## Finding the biaxial strain in its plane that gives NbBiSe2S2 (single layer) the wanted mean nearest-neighbour distance

We want the biaxial strain in its plane at which NbBiSe2S2 (single layer) has a mean nearest-neighbour distance of 2.545 Å, within 0.001 Å. The calculations for this are done with PBE in CP2K 2026.2. For this question, the runs are limited to 0, +1.5, +3 and +4.5 %. Other settings cannot be computed here.

The calculation at 0 % comes first and gives 2.535 Å. The value so far is too low. Since stretching a crystal usually moves its atoms apart, the next run uses +3 %, and it gives 2.542 Å. With a straight line through the two latest results, we expect the target near +4.3 %. The nearest setting we have is +4.5 %, and there we get 2.545 Å. Good, that lies within the tolerance of the target value. The search ends here.

For an overview, the following table collects all the runs in the order they were carried out.

```
strain (%)	mean nearest-neighbour distance (Å)
0	2.535
3	2.542
4.5	2.545
```